**How to find the pressure that gives Cd2SnTeSe2 (P3m1) a wanted change in volume per atom**

Here we search for the pressure that gives Cd2SnTeSe2 (P3m1) a change in volume per atom of −4.0 %, with a tolerance of 0.2 %, by running LDA calculations in SIESTA. Runs are available at 1.5, 3, 4.5 and 6 GPa and at no other settings.

To begin, we try 1.5 GPa. The result is −2.1 %. The value from the first run, made at the end of the range, is too high. The remaining settings all lie on one side, so 3 GPa comes next. It yields −3.9 %. This result is close enough to the target, so the search stops after two runs.